Which of 9 crystals of space group I4/mmm that contain copper has an elastic constant C33 of 202 GPa, within 3 GPa? The elastic constant C33 is calculated for one candidate at a time with MACE-MPA-0 in MACE 0.3.16. The volume per atom of each candidate is known from earlier calculations and is listed below.

| candidate | volume per atom (Å³) |
|---|---|
| Ce2CuS4 | 20.8 |
| Ti2GaCu | 15.2 |
| NiCu2Pt | 12.7 |
| AlCu5Au2 | 13.8 |
| Ba2La2CuO6 | 17.3 |
| Ti2AlCu | 15.4 |
| Ti2InCu | 17.0 |
| Co2Cu | 11.3 |
| Ta3Cu4 | 14.7 |

The selection is guided by a trend seen in earlier results for crystals of space group I4/mmm that contain copper: those with a larger volume per atom tend to have a lower elastic constant C33.

The first candidate is Ti2InCu, with an elastic constant C33 of 140 GPa. The last value being too low, NiCu2Pt follows, with a smaller volume per atom of 12.7 Å³. It returns 203 GPa. This crystal therefore meets the requirement, and the search concludes after two runs.